# Search for a target Young's modulus among crystals that contain gallium

We sought the crystal among 12 crystals that contain gallium whose Young's modulus is 55 GPa, within 4 GPa. The Young's modulus was calculated for one candidate at a time with MACE-MPA-0 in MACE. The following table reports, for each candidate, the mean nearest-neighbour distance obtained in earlier calculations.

| candidate | mean nearest-neighbour distance (Å) |
|---|---|
| AlGaCu2O4 (P312) | 1.899 |
| Ga2W (P6_3/mmc) | 2.541 |
| GaCd4AgO6 (P2/m) | 2.232 |
| Al2Ga4SbP5 (Cm) | 2.397 |
| GaIn2Sb3 (Imm2) | 2.746 |
| AlGaIn6Te7S (Cm) | 2.811 |
| Al2GaIn3Sb3As3 (Pm) | 2.599 |
| AlGa3In2N6 (Cm) | 1.963 |
| Ga2SbP (P-4m2) | 2.480 |
| Hf2GaPt (Pmmm) | 2.912 |
| ScGa3In2N6 (P31m) | 2.007 |
| Ga5As4P (I-4m2) | 2.458 |

For crystals that contain gallium, earlier results indicate that the Young's modulus is mostly lower where the mean nearest-neighbour distance is larger. The choice of candidates follows this trend. ScGa3In2N6 was calculated first and gave a Young's modulus of 140 GPa. The value was too high. The next candidate, Ga2W, has a larger mean nearest-neighbour distance of 2.541 Å, and it gave 86 GPa. A linear estimate based on the last two results points to a mean nearest-neighbour distance of about 2.848 Å. The next candidate was therefore AlGaIn6Te7S, at 2.811 Å, which gave 28 GPa. A straight line through the last two results puts the target at a mean nearest-neighbour distance of about 2.685 Å. Of the remaining candidates, GaIn2Sb3 comes nearest, at 2.746 Å, and it gave 53 GPa. It is therefore the crystal that was looked for. The search required four runs.